### Selecting among crystals that contain zirconium by density of states near the Fermi level

Using PBE in ABINIT, the density of states near the Fermi level was computed candidate by candidate to find, among 17 crystals that contain zirconium, one at 0.61 states/eV per atom within 0.02 states/eV per atom. Prior to these calculations, the structures were relaxed with PBEsol. The table below gives the known mean atomic mass of each candidate.

```
candidate   structure  mean atomic mass (u)
ZrVWC2            R3m                    70
Zr4C3N           R-3m                    52
Zr3Hf2N5       I4/mmm                    70
MgZrGaRu        F-43m                    72
ZrHfN2         P4/mmm                    74
Zr4AlSn         P-6m2                    85
ZrNbC2           R-3m                    52
ZrVN2           P-3m1                    43
Zr2TaWSi4        Pmmm                    82
Zr2Ti2VN5        R-3m                    40
ZrTa3Si4           Pm                    93
Zr2TiTaSi4       Pmmm                    65
Sr2ZrNbO6      P4/mmm                    46
ZrMoN            P3m1                    67
LiZrPt2       Heusler                   122
ZrCdH6           R-3m                    26
Zr4AlGe         P-6m2                    77
```

For crystals that contain zirconium, earlier results indicated that the density of states near the Fermi level was mostly higher when the mean atomic mass was higher. The choice of candidates followed this trend.

For Zr4AlSn, calculated first, the density of states near the Fermi level came out as 0.81 states/eV per atom. The value lay above the target, and the search moved to a lower mean atomic mass. The candidate Zr2TiTaSi4, with a mean atomic mass of 65 u, gave 0.50 states/eV per atom. A linear estimate from the last two results indicated a mean atomic mass of about 72 u. The nearest remaining candidate, MgZrGaRu (72 u), yielded 0.61 states/eV per atom. This value fell within the tolerance, so the crystal was accepted and the search was concluded.